# Films that contain tantalum with a prescribed ionisation energy

An ionisation energy of 4.1 eV, within 0.1 eV, is sought among 10 films that contain tantalum, calculating the candidates one by one with r2SCAN in VASP 6.6.1.

The mean nearest-neighbour distance of each candidate, known from earlier calculations, is listed below.

| candidate | crystal structure | film | mean nearest-neighbour distance (Å) |
|---|---|---|---|
| Mg2TaN3(010) | C2/m | 9.2 Å | 2.0446 |
| TaAlO4(001) | P2/c | 7.3 Å | 1.8596 |
| Ta2CoO6(001) | P4_2/mnm | 18.0 Å | 1.9376 |
| TiTaAl2C4(010) | C2/m | 6.2 Å | 2.0533 |
| TaTlS3(010) | Pnma | 3.5 Å | 2.3996 |
| Ba2YTaO6(110) | Fm-3m | 8.9 Å | 2.1489 |
| TaRhO4(110) | I4_1md | 4.7 Å | 1.9117 |
| TaAsO(010) | P2_1/c | 5.6 Å | 2.1059 |
| TaAs(110) | I4_1md | 6.1 Å | 2.5771 |
| TaNbP2(010) | Pc | 14.1 Å | 2.4860 |

For films that contain tantalum, earlier results show that a larger mean nearest-neighbour distance mostly goes with a lower ionisation energy, and this guides the choice. The first candidate is Ba2YTaO6(110), with an ionisation energy of 5.5 eV. Since the result is too high, TaNbP2(010) is taken next, with its larger mean nearest-neighbour distance of 2.4860 Å. It gives 4.1 eV. The crystal sought is thus found, its value meeting the target of 4.1 eV within the tolerance.